We look for a band gap of 1.0 eV, within 0.1 eV, among 11 crystals that contain phosphorus. Each candidate gets its own PBEsol0 calculation in VASP 6.6.1. All structures come from an earlier relaxation with PBEsol. The table lists the mean atomic mass of each candidate, which is already known:

| candidate | structure | mean atomic mass (u) |
|---|---|---|
| Al2Ga4As3P3 | P1 | 54.21 |
| AlGaInP3 | P3m1 | 50.74 |
| Al7As2P3N2 | Cm | 32.83 |
| Na6BiP | P-6m2 | 47.24 |
| GaTlAsP | R3m | 95.00 |
| Ga2SbP | P-4m2 | 73.05 |
| In5SbAs2P2 | I-4m2 | 90.77 |
| AlGaP2S8 | C2 | 34.59 |
| Ga3SbP2 | I-4m2 | 65.48 |
| OsP2 | Pnnm | 84.06 |
| B5SbAs2P2 | I-4m2 | 38.76 |

We rely on a trend seen in crystals that contain phosphorus. There, the band gap is mostly smaller when the mean atomic mass is higher. The trend applies only to crystals that contain phosphorus.

The search begins with AlGaInP3. The result is 2.6 eV.

Since the result is too high, the next choice is In5SbAs2P2, with a higher mean atomic mass of 90.77 u. The calculation gives 1.0 eV.

The result matches the target within the tolerance. The search ends with this crystal after two runs.